The task is to find, among 11 crystals of three elements, a crystal whose band gap is 4.434 eV, with a tolerance of 0.100 eV. Each candidate is calculated in turn using HSE06@PBE in GPAW 26.7.0. The calculations use structures that had previously been relaxed with PBEsol. The mean atomic mass is already known for every candidate and is listed in the table below.

\begin{tabular}{lr}
\hline
candidate & mean atomic mass (u) \\
\hline
Ge3SnSe8 (P-4) & 80.7 \\
Ga2AsP (F-43m) & 61.3 \\
Li4SO (P4/mmm) & 12.6 \\
LiMgP (half-Heusler) & 20.7 \\
MgZn2O3 (Immm) & 33.8 \\
NaLi7F8 (Fm-3m) & 14.0 \\
Zr3Hf2O10 (C2/m) & 52.7 \\
Ge5SnC6 (P31m) & 46.2 \\
BaCa2S3 (P-3m1) & 52.3 \\
Na2TeO3 (P-3) & 36.9 \\
Al2CdS4 (spinel) & 42.1 \\
\hline
\end{tabular}

Within crystals of three elements, earlier calculations suggest that a higher mean atomic mass usually comes with a smaller band gap. That tendency guides which candidate is tried next. Starting with NaLi7F8, we obtain a band gap of 10.733 eV. Since the value exceeds the target, the next candidate should have a higher mean atomic mass. This is Ge3SnSe8, at 80.7 u, which yields 2.200 eV. The last two results, taken on a straight line, point to a mean atomic mass of about 63.2 u. We therefore take Ga2AsP, whose mean atomic mass of 61.3 u is nearest, and obtain 1.825 eV. The result for Ga2AsP runs against the expected tendency and moves away from the target. Other things besides mean atomic mass must play a part, so the search continues. Since the value falls short of the target, the next candidate should have a lower mean atomic mass. This is Na2TeO3, at 36.9 u, which yields 4.447 eV. This is the crystal that was sought, so the search stops after four runs.